The aim of this part of the work was to locate the pressure for which the volume per atom of Ba2TiSnO6 (Fm-3m) equals 12.793 Å³ within a tolerance of 0.030 Å³. The calculations were carried out with PBEsol in VASP. Since runs are possible only at 0, 2, 4, 6 and 8 GPa, the answer is restricted to these values.

Starting at 0 GPa, we obtain 13.368 Å³. It is known that pressure lowers the volume per atom. As the current result was too high, this pointed to 4 GPa as the next setting, and the run there gave 13.063 Å³. A straight line through the last two results reaches the target at about 7.5 GPa. The nearest available setting is 8 GPa, which gives 12.793 Å³. This value lies within the tolerance, so the search was complete after three runs.